Finding a target maximum zone-centre phonon frequency without LO shift among crystals of two elements

Among 8 crystals of two elements, a maximum zone-centre phonon frequency without LO shift of 253.24 cm⁻¹ (tolerance 3.00 cm⁻¹) is sought. Each candidate is calculated in turn with PBEsol using VASP. The table lists the mean nearest-neighbour distance of every candidate, taken from earlier calculations.

```
candidate	structure	mean nearest-neighbour distance (Å)
Ta3Cu2	I4/mmm	2.6646
GdS	zinc blende	2.6625
Mg2Cd	antifluorite	2.8842
Co3Cu	P4/mmm	2.4357
NbMo3	Immm	2.7248
TaB2	P6_3/mmc	1.9522
Ta2W	Fmmm	2.7526
ScPt2	cubic Laves	2.7763
```

Among crystals of two elements, a larger mean nearest-neighbour distance mostly goes with a lower maximum zone-centre phonon frequency without LO shift, according to earlier results. The search uses this. For Ta3Cu2, the first candidate, the maximum zone-centre phonon frequency without LO shift comes out as 202.62 cm⁻¹. Too low. The next choice is GdS, whose mean nearest-neighbour distance is smaller at 2.6625 Å. It yields 252.92 cm⁻¹. It matches the target of 253.24 cm⁻¹. Search complete after two runs.